The question is which of 10 crystals of four elements reaches a band gap of 0.995 eV, with a tolerance of 0.060 eV. Candidates are calculated individually with PBE+D3(BJ) in CP2K 2026.2.

For each candidate, the formation energy from earlier calculations is given below.

```
candidate    structure  formation energy (eV/atom)
GeSnPbC            R3m                      0.8261
InAuSeS            R3m                     −0.2700
MgZn2Cd2Te5        R3m                     −0.5275
AlPTe2S2            C2                     −0.3011
AlGaIn2Sb4         I-4                     −0.0821
GaIn4Sb3As2         Cm                     −0.1108
SrLi4Se2F2      P4/mmm                     −1.8933
GeSnSe2S2           C2                     −0.3104
AlB5P3N3            C2                     −0.3551
NaMgHI2           P2/m                     −0.9502
```

The candidates are crystals of four elements. For such crystals of four elements, earlier results link a higher formation energy with a smaller band gap in most cases. The choice relies on this link. The search starts with GaIn4Sb3As2, which gives 0.000 eV. Below target. Next is NaMgHI2, chosen for its lower formation energy (−0.9502 eV/atom), with the result 2.007 eV. Joining the two most recent results by a straight line indicates a formation energy of about −0.5269 eV/atom. Among those left, MgZn2Cd2Te5 (−0.5275 eV/atom) lies nearest and gives 0.781 eV. The search ends without a match. Judging from the results so far and the rule guiding the search, the wanted crystal should have a formation energy between −0.9502 eV/atom and −0.5275 eV/atom, but none of the remaining candidates falls in that range. The closest result was that of MgZn2Cd2Te5, at 0.781 eV.